Finding a crystal with a target net spin moment per atom among crystals of space group P4/mmm

The task is to find which of 8 crystals of space group P4/mmm reaches a net spin moment per atom of 1.796 μB ±0.070 μB. Candidates are run one by one with RPBE in Quantum ESPRESSO. The crystal structures used here were relaxed with PBE first.

Previous calculations provide the density of states near the Fermi level for each candidate, listed below.

```
candidate,DOS within 0.2 eV of the Fermi level (states/eV per atom)
Fe3Co2Ni,0.852
Fe3Co2Pt,0.673
Ba2NbRuO6,0.253
LaFeSO2,0.542
MnFe3Co2,0.777
Mn2ZnAu,0.574
Mn2ZnCd,0.819
LaVSO2,0.544
```

Among crystals of space group P4/mmm, those with a higher density of states near the Fermi level have mostly had a larger net spin moment per atom in earlier results. That guides which candidate to try.

The first candidate is LaFeSO2, with a net spin moment per atom of 0.664 μB.

Fell short. Next, Mn2ZnCd, whose density of states near the Fermi level is higher at 0.819 states/eV per atom, gives 1.642 μB.

A linear estimate from the last two points gives a density of states near the Fermi level of about 0.863 states/eV per atom. Fe3Co2Ni (0.852 states/eV per atom) is nearest and gives 2.080 μB.

The search stops here with no candidate found. Both the data so far and the guiding rule point to a density of states near the Fermi level between 0.819 states/eV per atom and 0.852 states/eV per atom. No untried crystal has one in that range. The closest after three runs was the value for Mn2ZnCd, 1.642 μB.